We looked for a crystal among 12 films with (110) faces whose ionisation energy is 4.029 eV, with a tolerance of 0.090 eV. Each candidate was calculated in turn with PW91 in SIESTA 5.4.2. The structures we used were relaxed beforehand with a different method, PBE. From earlier calculations we already know the band gap for every candidate. These values are shown here:

```json
[
  {"candidate": "GaSb(110)", "crystal structure": "zinc blende", "film": "4.4 Å", "band gap (eV)": 1.0},
  {"candidate": "Lu2Si2O7(110)", "crystal structure": "C2/m", "film": "5.3 Å", "band gap (eV)": 3.6},
  {"candidate": "Ga3AsP2(110)", "crystal structure": "–", "film": "12 Å, As at the surface", "band gap (eV)": 1.1},
  {"candidate": "SiGe(110)", "crystal structure": "zinc blende", "film": "4.0 Å, H-capped", "band gap (eV)": 2.3},
  {"candidate": "GaP(110)", "crystal structure": "–", "film": "12 Å, P at the surface", "band gap (eV)": 1.2},
  {"candidate": "InBi(110)", "crystal structure": "zinc blende", "film": "4.8 Å", "band gap (eV)": 0.8},
  {"candidate": "InAs(110)", "crystal structure": "zinc blende", "film": "10.9 Å", "band gap (eV)": 0.7},
  {"candidate": "Rb2KCrF6(110)", "crystal structure": "Fm-3m", "film": "12.7 Å", "band gap (eV)": 2.0},
  {"candidate": "Ga3SbP2(110)", "crystal structure": "–", "film": "12 Å, Sb at the surface", "band gap (eV)": 0.3},
  {"candidate": "NbBO4(110)", "crystal structure": "I4_1/amd", "film": "4.4 Å", "band gap (eV)": 2.4},
  {"candidate": "AlP(110)", "crystal structure": "zinc blende", "film": "7.8 Å", "band gap (eV)": 1.5},
  {"candidate": "Ge(110)", "crystal structure": "Ia-3", "film": "5.0 Å, H-capped", "band gap (eV)": 1.4}
]
```

Earlier results for films with (110) faces show that those with a larger band gap mostly have a higher ionisation energy. We used this to guide which candidate to try.

For InBi(110), our first candidate, we get an ionisation energy of 4.286 eV. The result is too high. InAs(110), with a band gap of 0.7 eV, is a candidate with a smaller band gap, and it gives 4.814 eV. With InAs(110) the value moved the wrong way, even though the rule of thumb said otherwise. The band gap alone does not settle it, so we went on. To bring the value down, the next candidate has a smaller band gap. This is Ga3SbP2(110) at 0.3 eV, giving 3.998 eV. Since this is within the tolerance of the target, we can stop here.